Here we search among 13 crystals that contain nickel for an elastic constant C11 of 306 GPa. A result within 10 GPa counts as a match. We calculate the candidates one after another with PET-OMat-S in UPET.

Before we begin, it helps to look at the formation energy of each candidate. The values come from earlier calculations and are shown below.

| candidate | structure | formation energy (eV/atom) |
|---|---|---|
| Ni3HgC | Pm-3m | 0.10 |
| ZnNiSb2 | P-3m1 | −0.13 |
| Hf2NiPtGe2 | P-4m2 | −0.84 |
| NaNi4Sb12 | Im-3 | −0.16 |
| MnCo2Ni2 | R-3m | 0.04 |
| Ni4AgPdSn2 | R3m | −0.05 |
| NiRu2 | CdI2 type | 0.15 |
| Co2NiRu | P3m1 | 0.11 |
| Ti2Ta2Al5Ni | P4mm | −0.39 |
| NiCuPt | P3m1 | −0.03 |
| ZrHfAlNi | F-43m | 0.02 |
| Al3NiPtRh | P4mm | −0.88 |
| NiPd3PtSi5 | P4mm | −0.26 |

Earlier results for crystals that contain nickel show that those with a higher formation energy mostly have a higher elastic constant C11 as well. We can use this to guide our choice among the candidates. We start with Co2NiRu, whose elastic constant C11 comes out as 357 GPa. Since the value exceeds the target, the next candidate should have a lower formation energy. The calculation for Ni4AgPdSn2, whose formation energy is −0.05 eV/atom, gives 199 GPa. A straight line through the last two results puts the target at a formation energy of about 0.06 eV/atom. Of the candidates left, MnCo2Ni2 comes nearest, with 0.04 eV/atom, and it gives 301 GPa. That is within the tolerance, which means we have found the crystal we wanted.